# Which of the crystals of space group P6/mmm has the wanted elastic constant C12?

Our goal is an elastic constant C12 of 53.9 GPa, within 3.0 GPa, among 9 crystals of space group P6/mmm. We compute the elastic constant C12 of one candidate after another with PET-OMAD-S in UPET 0.3.1. The next table collects the volume per atom for each candidate, as found in earlier calculations.

| candidate | volume per atom (Å³) |
|---|---|
| CaLi10Cd | 21.619 |
| NaSb3O9 | 14.433 |
| TaB2 | 9.035 |
| LaCu5 | 15.271 |
| VB2 | 7.662 |
| YZn5 | 16.230 |
| BaLaAl2Si2 | 24.998 |
| LaHg2 | 25.121 |
| NbB2 | 9.111 |

For crystals of space group P6/mmm, earlier results link a larger volume per atom to a lower elastic constant C12 in most cases. We let this steer the search. We start with LaCu5, whose elastic constant C12 comes out at 76.6 GPa. The value is too high. Next comes CaLi10Cd, whose volume per atom of 21.619 Å³ is larger, and it gives 11.6 GPa. We fit a straight line to the last two results and read off a volume per atom of about 17.488 Å³. Next is YZn5, whose volume per atom of 16.230 Å³ is closest. It gives 56.1 GPa. This crystal meets the requirement, and we end the search.